### Matching a required band gap within a set of crystals that contain yttrium

The objective was a band gap of 0.41 eV, within 0.09 eV, from one of 13 crystals that contain yttrium. Candidates were calculated one after another in VASP with PBE.

Values of mean nearest-neighbour distance for all candidates, taken from previous calculations, were as follows.

| candidate | structure | mean nearest-neighbour distance (Å) |
|---|---|---|
| YPt2Sb2 | I4/mmm | 2.8152 |
| Y3ZnTlP4 | P-43m | 2.6402 |
| YN | WC type | 2.4654 |
| LuYO3 | R3c | 2.1959 |
| YSc2AlN4 | P2/m | 2.2287 |
| Y3Sc4GaN8 | Pm | 2.2313 |
| Y2MgAg2Sn | P3m1 | 2.9071 |
| YAgTeO | P3m1 | 2.4081 |
| YAl4InN6 | Cm | 1.9541 |
| YSc2Al3N6 | P2/m | 2.0612 |
| YSc2AlN4 | P4mm | 2.1390 |
| YPt2Sn2 | I4/mmm | 2.8144 |
| YAlCo3Si | P-6m2 | 2.4443 |

The choice was guided by earlier results for crystals that contain yttrium, among which a larger mean nearest-neighbour distance mostly went with a smaller band gap.

A first calculation for YAlCo3Si returned 0.00 eV. With the result too low, the search moved to a smaller mean nearest-neighbour distance: YAgTeO (2.4081 Å), which gave 0.00 eV. Since the value fell short of the target, Y3Sc4GaN8 was chosen for its smaller mean nearest-neighbour distance of 2.2313 Å. The result was 0.38 eV. The requirement was met, and no further crystals were examined.